Matching a target minimum direct gap within crystals of space group P2_12_12_1

Which of 13 crystals of space group P2_12_12_1 comes to a minimum direct gap of 1.09 eV, give or take 0.10 eV? To find out, PBEsol calculations in VASP are run for one candidate at a time. Earlier calculations give the volume per atom of each candidate, as listed in the table below.

| candidate | volume per atom (Å³) |
|---|---|
| NbSe2F | 23.9 |
| NaAs | 23.9 |
| SiO2 | 14.9 |
| SeO2 | 14.6 |
| TeO2 | 14.9 |
| YAgSe2 | 23.7 |
| Na2SnO2 | 16.3 |
| Rb2PbO2 | 24.6 |
| BaGeO3 | 16.7 |
| Na2GeO2 | 14.8 |
| LaAgSe2 | 26.4 |
| Na2PbO2 | 16.7 |
| La2WO6 | 14.6 |

Among crystals of space group P2_12_12_1, a larger volume per atom has generally gone together with a smaller minimum direct gap in earlier results, which helps to decide which candidate to try.

The crystal SeO2 comes first, and its minimum direct gap turns out to be 3.28 eV.

As the result is too high, the search moves to a larger volume per atom and takes YAgSe2 (23.7 Å³), which comes out at 1.02 eV.

With this the result falls inside the tolerance, which identifies the crystal that was looked for.